# Crystals of two elements: screening by minimum direct gap

The question considered here is which of 12 crystals of two elements has a minimum direct gap of 4.0 eV, within 0.2 eV. The minimum direct gap is calculated for one candidate at a time with r2SCAN in GPAW. All structures used here were first relaxed with PBE.

The mean atomic mass is already known for each candidate and is listed below:

| candidate | structure | mean atomic mass (u) |
|---|---|---|
| GaP | R-3m | 50 |
| NaBr | rock salt | 51 |
| CO2 | Fd-3m | 15 |
| Li3Bi | P6_3/mmc | 57 |
| RuTe2 | Pa-3 | 119 |
| SnO2 | P4_2/nmc | 50 |
| SiGe7 | P3m1 | 67 |
| GeO2 | I4_1/amd | 35 |
| SnO2 | rutile | 50 |
| ZnO | wurtzite | 41 |
| MgF2 | Imma | 21 |
| ZnSe | P6_422 | 72 |

Within crystals of two elements, earlier calculations show that a smaller minimum direct gap mostly accompanies a higher mean atomic mass. Candidates are chosen with this in mind.

1. Starting with SnO2 (rutile), one obtains a minimum direct gap of 1.3 eV.
2. The value lies below the target. The search therefore turns to CO2, whose mean atomic mass of 15 u is lower, and obtains 4.1 eV.

This value agrees with the target of 4.0 eV within the tolerance, so this crystal is the one sought.